Candidates are taken from 13 films with (111) faces and calculated one by one with the unnamed code at the r2SCAN level, until one has a work function within 0.07 eV of 4.90 eV. Values of the mean nearest-neighbour distance, known from earlier calculations, are:

| candidate | crystal structure | film | mean nearest-neighbour distance (Å) |
|---|---|---|---|
| VPt3(111) | Cu3Au type | 11.3 Å | 2.6762 |
| CoPt3(111) | Cu3Au type | 6.6 Å | 2.6933 |
| CeAl3(111) | Cu3Au type | 5.0 Å | 2.8596 |
| Cu3Au(111) | Cu3Au type | 10.7 Å | 2.5938 |
| GdZrPt6(111) | – | 9 Å, Zr at the surface | 2.7980 |
| Rb2SbCl6(111) | Fm-3m | 17.5 Å | 2.7419 |
| TaCo3(111) | Cu3Au type | 6.2 Å | 2.4936 |
| InPt3(111) | Cu3Au type | 9.2 Å | 2.7893 |
| Th3Y(111) | Cu3Au type | 11.5 Å | 3.4627 |
| Th3Na(111) | Cu3Au type | 5.7 Å | 3.3643 |
| Al(111) | fcc | 16.3 Å | 2.8217 |
| ThTl3(111) | Cu3Au type | 8.2 Å | 3.2777 |
| Pd(111) | fcc | 20.5 Å | 2.7613 |

Earlier results for films with (111) faces show that those with a larger mean nearest-neighbour distance mostly have a smaller work function. This guides the choice of candidates.

For Rb2SbCl6(111), the first candidate, the calculation gives 5.30 eV. Since the value is above the target, CeAl3(111) is chosen for its larger mean nearest-neighbour distance (2.8596 Å). Result: 3.22 eV. A straight line through the last two results puts the target at a mean nearest-neighbour distance of about 2.7645 Å. Of the candidates left, Pd(111) comes nearest, at 2.7613 Å, and it gives 5.25 eV. Fitting a straight line to the last two points gives a mean nearest-neighbour distance of about 2.7782 Å. InPt3(111), at 2.7893 Å, is the nearest match left. It yields 4.92 eV. This crystal is the one that was looked for.